What strain along [001] under uniaxial stress brings the volume per atom of InBi (P4/nmm) to 31.677 Å³? We accept anything within 0.020 Å³ and find it with PET-OMat-S calculations in UPET. The list of possible settings is short: -2.4, -1.2, 0, +1.2 and +2.4 %. Nothing outside that list can be run.

We begin at 0 %, which gives 31.418 Å³.
Here the physics tells us where to go: stretching a crystal usually gives it more volume. Our value is too low, so we step to +1.2 % and get 31.531 Å³.
Putting a straight line through the last two results puts the target at roughly +2.8 %. The closest setting is +2.4 %, and there we get 31.675 Å³.
This result is close enough to the target of 31.677 Å³, which ends the search.